The question here is at which biaxial strain in the (001) plane the volume per atom of CoNiSi4 (P4/mmm) comes within 0.030 Å³ of 12.810 Å³. I answered it with PBEsol calculations in VASP 6.6.1. Calculations are possible at -3, -1.5, 0, +1.5 and +3 % only, and at no other setting.

A first calculation at 0 % gives 12.645 Å³. So far the value is too low. Since stretching a crystal usually gives it more volume, I moved to +1.5 %, which gives 12.817 Å³. I accepted this value, since it lies within the tolerance, and made no further runs.